This page follows a search among 16 crystals of space group R3m for a minimum optical phonon frequency of 55 cm⁻¹, within 3 cm⁻¹. Each candidate gets its own PBE+D3 calculation in CP2K 2026.2. Earlier calculations give the mean nearest-neighbour distance for every candidate, as the following table shows.

```
candidate  mean nearest-neighbour distance (Å)
HgPbS2                                   2.788
CdHgTeSe                                 2.720
GaInTeSe                                 2.652
Al2SbAs                                  2.527
AuSbSeS                                  2.435
Ga2AsP                                   2.403
Hg2TeSe                                  2.721
Ga2SbAs                                  2.533
BiSb3S6                                  2.748
In2AsP                                   2.596
Al2AsP                                   2.399
BiSbSe3                                  2.889
GaBAs2                                   2.189
Cd2SeS                                   2.579
SiSnC2                                   1.828
Al2TeSe                                  2.561
```

For crystals of space group R3m, earlier results link a larger mean nearest-neighbour distance to a lower minimum optical phonon frequency in most cases, and we pick candidates accordingly.

We start with Al2AsP, which gives 90 cm⁻¹. Since the value is too high, we try CdHgTeSe, which has a larger mean nearest-neighbour distance (2.720 Å). It gives 20 cm⁻¹. Fitting a straight line to the last two results gives about 2.559 Å for the mean nearest-neighbour distance. The closest candidate left is Al2TeSe (2.561 Å), which yields 56 cm⁻¹. The search therefore ends with this crystal as the one we are looking for.